The task is to find the biaxial strain in the (001) plane at which Si2N2O (Cmc2_1) has a minimum direct gap of 6.744 eV, to within 0.040 eV. The minimum direct gap is calculated with HSE06@PBE in GPAW. All crystal structures had first been relaxed with PBEsol, and the calculations start from these. Runs are possible at -4.5, -3, -1.5 and 0 % and at no other setting.

At 0 %, the first calculation gives 6.504 eV. Next comes -3 %, which gives 7.021 eV. It is chosen because the first run, made at the extreme setting, gave a value that was too low, so only settings on the opposite side are left to try.

The linear estimate from the last two runs is about -1.4 %. The closest setting we can use is -1.5 %, and there the result is 6.749 eV. This is within the tolerance of the target, so the search ends here.